Using r2SCAN+SOC in the unnamed plane-wave code, we vary the pressure for Sr3BiAs (Pm-3m) until its lattice parameter a comes to 5.63 Å, within 0.01 Å. Runs are possible only at the following settings: 0, 1.5, 3 and 4.5 GPa.

Our first run is at 0 GPa. It yields 5.86 Å. Because pressure usually shortens the lattice parameters, a value that is too high calls for 3 GPa next. This run gives 5.70 Å. A linear estimate from the last two runs puts the target near 4.3 GPa. We run at 4.5 GPa, the closest setting available, and get 5.63 Å. This result is close enough to 5.63 Å, so we stop here.